### Search among crystals that contain arsenic for a target shear modulus

Which of 9 crystals that contain arsenic has a shear modulus of 133.6 GPa, within 2.0 GPa? The shear modulus is calculated with GFN1-xTB in tblite, one candidate at a time.

The table lists the mean nearest-neighbour distance of every candidate, taken from earlier calculations.

```
candidate    structure  mean nearest-neighbour distance (Å)
Al3Ga2As5          R3m                                2.438
Ga5InAs3P3          Cm                                2.449
Al6AsP5           C222                                2.397
B5As2P3             C2                                1.993
BAs          rock salt                                2.257
Al4As3N           Pmm2                                2.191
In4As3P           Pmm2                                2.606
Al3Ga2BAs6        P31m                                2.283
Al3Ga3As4P2         Cm                                2.409
```

Within crystals that contain arsenic, earlier data link a larger mean nearest-neighbour distance with a lower shear modulus in most cases. This guides the choice, and the rule is not applied beyond crystals that contain arsenic.

First candidate: BAs, giving 82.2 GPa. This is too low, so a crystal with a smaller mean nearest-neighbour distance is next: B5As2P3, with 1.993 Å. It gives 132.5 GPa. With this result the crystal meets the target of 133.6 GPa, after two runs in all.